Target: a density of states near the Fermi level of 0.411 states/eV per atom for HfTaSe2S2 (single layer), within 0.009 states/eV per atom. Setting varied: biaxial strain in its plane. Each run is calculated with PBEsol in PySCF 2.15.1. A prior relaxation with r2SCAN provided the crystal structures for these calculations. Runs are available only at the following settings: 0, +1.2, +2.4 and +4.8 %.

At 0 %, the first run yields 0.338 states/eV per atom. With the first run at an end of the range and its value too low, only one direction is left to explore. The workflow continues with +2.4 %: 0.406 states/eV per atom. With this result inside the tolerance, the workflow finishes after two runs.